Target density among crystals that contain nickel

Using MACE-MPA-0 in MACE 0.3.16, we look through 10 crystals that contain nickel one by one for a density of 8.404 g/cm³, within 0.300 g/cm³.

The following table lists the candidates together with their mean atomic mass, known beforehand.

| candidate | structure | mean atomic mass (u) |
|---|---|---|
| FeNi2 | I4/mmm | 57.74 |
| CaNiH3 | cubic perovskite | 20.36 |
| Fe2CoNi3Pt2 | Pmmm | 92.11 |
| Ga2Fe3Co3Ni2 | P4mm | 60.12 |
| Ta4Al11Ni | C222 | 67.46 |
| Ti4Ni3RuSi4 | Pm | 48.41 |
| NiIr | Imma | 125.46 |
| LaZnNi | P-62m | 87.66 |
| FeNiPdPt | Pmm2 | 104.01 |
| GaNi2Bi | Pmn2_1 | 99.02 |

Earlier results for crystals that contain nickel show that those with a higher mean atomic mass mostly have a higher density, which guides the choice.

1. Starting with NiIr, the result is 16.086 g/cm³.
2. This is above the target, so we move to a crystal with a lower mean atomic mass, namely Ga2Fe3Co3Ni2 (60.12 u), which gives 8.358 g/cm³.

This is within tolerance. The answer is Ga2Fe3Co3Ni2, with a value of 8.358 g/cm³, found after two runs.